The question is at which biaxial strain in the (11-20) plane the volume per atom of GaN (wurtzite) reaches 11.5 Å³, within 0.1 Å³. Calculations with PBE in VASP answer it. Runs are available only at -1.2, 0, +1.2 and +2.4 %.

The first setting is +1.2 %. It gives 12.0 Å³. The last result was too high. The next setting was chosen on the side indicated by a known effect. That effect is that stretching a crystal usually gives it more volume. With -1.2 %, the value is 11.6 Å³. This value lies close enough to the target of 11.5 Å³. The search is complete.